How I picked one of the crystals that contain lithium for its mean nearest-neighbour distance

Here the goal is a mean nearest-neighbour distance of 2.4163 Å, to within 0.0400 Å, among 14 crystals that contain lithium. I did the calculations one by one with r2SCAN+rVV10 in VASP 6.6.1.

I started from the mean atomic mass, which is known for all candidates:

```
candidate   structure  mean atomic mass (u)
Li3Hg      Cu3Au type                    55
Li4Se3S          P3m1                    37
LiHf2BiO6       Fm-3m                    67
Li2AlPd         F-43m                    37
Li2MnSnS4          Pc                    39
Li2InPd         F-43m                    59
LiLuRhSb        F-43m                   102
LiTaO3            R3c                    47
Li3NbO4         I-43m                    22
Li2AgAu       Heusler                    80
LiGaO2           P4mm                    27
Li2MgSnS4          Pc                    36
LiAl2Pt       Heusler                    64
LiInO2           R-3m                    38
```

Earlier results for crystals that contain lithium suggest that the mean nearest-neighbour distance is mostly larger when the mean atomic mass is higher. That guided my choice. For Li4Se3S, my first candidate, the mean nearest-neighbour distance is 2.5166 Å. This is too high, so a crystal with a lower mean atomic mass is next: LiGaO2, with 27 u. It gives 1.8816 Å. Linearly, the last two results point to a mean atomic mass of about 35 u. The nearest remaining crystal is Li2MgSnS4 with 36 u. It comes out at 2.4070 Å. This is the one, and the search ends here.